Calculations with PBEsol in GPAW are used to find the biaxial strain in the (111) plane that brings the strain normal to the plane of MnTe (zinc blende) to 0.74 %, within 0.10 %. Calculations are available only at the following settings: -1.5, -0.75, +0.75 and +1.5 %.

The first run, at -1.5 %, gives 1.48 %.

The value so far is too high. Since a crystal that is stretched in a plane usually gets thinner across it, the next run uses +0.75 %, which gives -0.71 %.

By a linear estimate, the target lies at about -0.74 %. The next run uses the nearest available setting, -0.75 %, and gives 0.74 %.

The result meets the target of 0.74 % within the tolerance, so no further run is needed. The search took three runs.

The runs appear in the table below in the order in which they were carried out.

| strain (%) | normal strain (%) |
|---|---|
| -1.5 | 1.48 |
| 0.75 | -0.71 |
| -0.75 | 0.74 |